**Adjusting pressure to reach a target lattice parameter a for Ta (bcc)**

To identify the pressure giving a lattice parameter a of 3.26 Å (tolerance 0.01 Å) for Ta (bcc), we performed r2SCAN calculations in VASP at several settings. Runs are available at 0, 5, 10 and 20 GPa and at no other settings.

Starting at 0 GPa, we obtain 3.31 Å. Given that pressure usually shortens the lattice parameters, and that the value found so far is too high, the search continues at 10 GPa. The result there is 3.26 Å. This lies within the tolerance, and the search ends here.